This section looks for a formation energy of -0.6353 eV/atom, to within 0.0600 eV/atom, among 12 crystals of space group I4mm. The formation energy of each candidate is computed separately with PBEsol in GPAW. For all candidates, the mean atomic mass is known in advance:

| candidate | mean atomic mass (u) |
|---|---|
| ZrHf3Si4Se2S2 | 80 |
| Ba2Ca2BiSbS | 103 |
| WSiSe5 | 87 |
| Cs2AlInBrCl5 | 66 |
| Ba2Ca2BiAsS | 96 |
| ZrHfMoN3 | 68 |
| SrPtGe3 | 100 |
| BaNi2SbAs | 90 |
| LaIrSi3 | 83 |
| HfTiNbN3 | 60 |
| In2Ni3Au | 100 |
| ZrHfPb2O6 | 78 |

Among crystals of space group I4mm, a higher mean atomic mass has mostly gone with a higher formation energy in earlier results, and the search uses this as a guide.

A first calculation for ZrHfMoN3 gives -1.4020 eV/atom. This is too low, so a crystal with a higher mean atomic mass is next: LaIrSi3, with a mean atomic mass of 83 u. It gives -0.9036 eV/atom. From a straight line through the two latest results, the target corresponds to a mean atomic mass of roughly 91 u. Among the remaining crystals, BaNi2SbAs (90 u) is closest. Its result is -0.5951 eV/atom. With a result inside the tolerance, this is the crystal sought, found after three runs.